## Locating a required formation energy among crystals that contain zinc

This experiment searches 11 crystals that contain zinc for a formation energy of -0.3610 eV/atom, with a tolerance of 0.0700 eV/atom. The formation energy of each candidate is obtained separately with PBE in VASP. The mean nearest-neighbour distance of each candidate is known from earlier calculations and is listed below.

<table>
<tr><th>candidate</th><th>mean nearest-neighbour distance (Å)</th></tr>
<tr><td>Mg3Zn2CdS6 (Pm)</td><td>2.4165</td></tr>
<tr><td>MnZn6O8 (Fm-3m)</td><td>2.0492</td></tr>
<tr><td>MgZn3O4 (Cc)</td><td>1.9924</td></tr>
<tr><td>ZnSiO3 (R32)</td><td>1.8533</td></tr>
<tr><td>MnZnPb2O4 (P4/mmm)</td><td>2.0961</td></tr>
<tr><td>Mg2Zn2HgO5 (R3m)</td><td>2.0112</td></tr>
<tr><td>ZnSiN2 (P-6m2)</td><td>1.9332</td></tr>
<tr><td>Zn8Te3Se3S2 (Pmm2)</td><td>2.5205</td></tr>
<tr><td>Zn5Te2S3 (I-4m2)</td><td>2.4674</td></tr>
<tr><td>MnZnSe2 (P-3m1)</td><td>2.7022</td></tr>
<tr><td>ZnCu6Bi (Pmm2)</td><td>2.5691</td></tr>
</table>

Earlier work on crystals that contain zinc shows that a larger mean nearest-neighbour distance is mostly found together with a higher formation energy, and this is used to direct the search.

1. Candidate 1: ZnSiO3. Result: -2.0185 eV/atom.
2. The result falls short of the target. The next candidate therefore has a larger mean nearest-neighbour distance: ZnCu6Bi (2.5691 Å), which gives 0.0886 eV/atom.
3. On a linear estimate the target corresponds to a mean nearest-neighbour distance of about 2.4164 Å. Among those left, Mg3Zn2CdS6 lies closest with 2.4165 Å. Its result is -1.0674 eV/atom.
4. A straight line through the last two results puts the target at a mean nearest-neighbour distance of about 2.5097 Å. Of the remaining candidates, Zn8Te3Se3S2 (2.5205 Å) comes nearest, and it gives -0.3462 eV/atom.

The crystal sought has thus been found, and the search is complete.